Among 13 crystals of space group P-6m2, we seek one whose transverse speed of sound equals 2.6 km/s within 0.1 km/s. The transverse speed of sound is computed with MACE-MPA-0 in MACE 0.3.16, for a single candidate per run. The following table gives, for each candidate, the mean nearest-neighbour distance as found in earlier calculations.

| candidate | mean nearest-neighbour distance (Å) |
|---|---|
| Y2Se2S | 2.790 |
| SiGe | 2.399 |
| ScZrAg6 | 2.961 |
| TiCo4Ge | 2.392 |
| CaCdAsBr | 2.786 |
| Mg2ZnCdAgAu | 2.766 |
| Nb3CN2 | 2.243 |
| MgZnO2 | 2.018 |
| Fe2SbSe | 2.515 |
| Co5Pd3 | 2.522 |
| TlAgTe | 3.062 |
| Nb2VCN2 | 2.173 |
| La2ZnGaNi8 | 2.532 |

To guide the choice, we rely on a trend seen in earlier results for crystals of space group P-6m2: where the mean nearest-neighbour distance is larger, the transverse speed of sound is mostly lower. We begin with Nb3CN2. Result: 3.9 km/s. The result is above the target. We therefore choose a candidate with a larger mean nearest-neighbour distance, namely CaCdAsBr (2.786 Å), and obtain 1.4 km/s. The last two results, on a straight line, point to a mean nearest-neighbour distance of roughly 2.525 Å. Among those left, Co5Pd3 is closest (2.522 Å). Result: 2.6 km/s. This crystal is therefore the one we were looking for, and the search ends after three runs.